Searching crystals of space group P3m1 that contain oxygen for a wanted mean nearest-neighbour distance

The question here is which of 11 crystals of space group P3m1 that contain oxygen reaches a mean nearest-neighbour distance of 1.6937 Å, give or take 0.0200 Å. We calculated the mean nearest-neighbour distance one candidate at a time, using PBEsol in GPAW 26.7.0. To guide the search, the table shows the known mean atomic mass of each candidate.

```
candidate  mean atomic mass (u)
Cd2SO                      68.2
YAuTeO                    107.4
MgZnCd2O4                  47.3
YCuTeO                     74.0
IrTeO                     111.9
ZnSnO2                     54.0
YAgTeO                     85.1
SiGe3O8                    31.2
LuYO3                      62.4
HfSn3O8                    55.2
La5AlO9                    57.7
```

Our choice was guided by earlier results for crystals of space group P3m1 that contain oxygen, where those with a higher mean atomic mass mostly also have a larger mean nearest-neighbour distance. We started with ZnSnO2, which gives 2.0473 Å. This is higher than we want, so we went to SiGe3O8, whose mean atomic mass of 31.2 u is lower. We get 1.6846 Å. This matches 1.6937 Å within the tolerance, so the search is over.